For AlIn3As4 (Cm) I look for the strain along [100] under uniaxial stress that brings the volume per atom to 27.97 Å³ within 0.03 Å³. The runs are PBE calculations done in VASP. For this question I am restricted to runs at -2, -1, 0, +1 and +2 %.

A first calculation at +2 % yields 28.27 Å³. The value so far is too high. Since stretching a crystal usually gives it more volume, I move to 0 %, which gives 27.96 Å³. This meets the target of 27.97 Å³ within the tolerance, so no further run is needed.